Using PBEsol in VASP 6.6.1, I vary the pressure until the density of AlGaIn2P4 (R3m) is 4.261 g/cm³ to within 0.008 g/cm³. For this, I am restricted to runs at 0, 1, 2 and 3 GPa.

First setting tried: 0 GPa. Result: 4.104 g/cm³.

So far the result is too low. I know that pressure raises the density, so the next setting to try was 1 GPa. It gave 4.157 g/cm³.

Drawing a straight line through the last two points puts the target near 3.0 GPa. At 3 GPa, the nearest available, the result is 4.259 g/cm³.

Good enough: the result is within tolerance, and I made three runs in total.

Below is each run I described above, listed in the order of running.

```json
[
  {"pressure (GPa)": 0, "density (g/cm³)": 4.104},
  {"pressure (GPa)": 1, "density (g/cm³)": 4.157},
  {"pressure (GPa)": 3, "density (g/cm³)": 4.259}
]
```